## Selecting from crystals that contain silicon by maximum zone-centre phonon frequency without LO shift

The question is this. Which of 15 crystals that contain silicon has a maximum zone-centre phonon frequency without LO shift of 293.77 cm⁻¹, within 40.00 cm⁻¹? The maximum zone-centre phonon frequency without LO shift is calculated for one candidate at a time, with PET-OMAD-S in UPET 0.3.1.

The table below gives the volume per atom of each candidate, taken from earlier calculations.

| candidate | structure | volume per atom (Å³) |
|---|---|---|
| SiSn9 | R3m | 33.16 |
| NaLiSiH6 | F-43m | 9.63 |
| HfWSi | Ima2 | 16.02 |
| Ta2NbSi3C6 | P3m1 | 12.21 |
| Si3Ge3Sn4 | Imm2 | 26.30 |
| LaIn3Si2 | P6/mmm | 23.67 |
| Si5Ge3 | P-4m2 | 20.89 |
| SiO2 | P6_3/mmc | 17.14 |
| ZrSi5Ge5C | Cm | 20.07 |
| La2ZnSi | Amm2 | 25.51 |
| VWSi4 | C2/m | 12.96 |
| Hf3Si3N8 | R3 | 11.56 |
| HfTi2Ta2Si5 | R3m | 16.66 |
| TiTa2NbSi4 | Pmm2 | 15.37 |
| CdSiAsP | I2_12_12_1 | 22.25 |

Earlier results for crystals that contain silicon show a pattern. Those with a larger volume per atom mostly have a lower maximum zone-centre phonon frequency without LO shift. This guides the choice of candidates.

1. The starting candidate is ZrSi5Ge5C. The value obtained is 713.08 cm⁻¹.
2. The result lies above the target. We therefore turn to a crystal with a larger volume per atom: Si3Ge3Sn4, at 26.30 Å³. Its value is 345.63 cm⁻¹.
3. This is too high. The next candidate should have a larger volume per atom. We take SiSn9, with a volume per atom of 33.16 Å³. It gives 308.02 cm⁻¹.

The search is complete after three runs. This is the crystal sought.